Here we search 10 crystals of space group I4/mmm for a shear modulus of 23.69 GPa, to within 4.00 GPa. Each candidate is calculated in turn with MACE-MPA-0, using MACE 0.3.16. For every candidate, earlier calculations provide the mean nearest-neighbour distance, listed below.

| candidate | mean nearest-neighbour distance (Å) |
|---|---|
| Ba4NbRuPb2O12 | 2.2369 |
| Sc2TeO2 | 2.3315 |
| Ta2NbCo2Cu | 2.6736 |
| Mg3Pb2As2O2 | 2.4924 |
| Ti3Nb2N5 | 2.1128 |
| ScGa4Mo2 | 2.6299 |
| Al8CoCu2Ru | 2.4666 |
| SnPb6Se7 | 3.0820 |
| La2NiS4 | 2.6221 |
| CrSi2 | 2.4768 |

Among crystals of space group I4/mmm, a larger mean nearest-neighbour distance has mostly gone with a lower shear modulus in earlier results. That is used here to pick candidates. For the first candidate, ScGa4Mo2, the calculated shear modulus is 59.13 GPa. The result is above the target. Moving to a larger mean nearest-neighbour distance, we try Ta2NbCo2Cu (2.6736 Å), which gives 50.46 GPa. Too high, so the next pick has a larger mean nearest-neighbour distance. That is SnPb6Se7, at 3.0820 Å, and it comes out at 21.51 GPa. That matches 23.69 GPa closely enough, so this crystal is the one.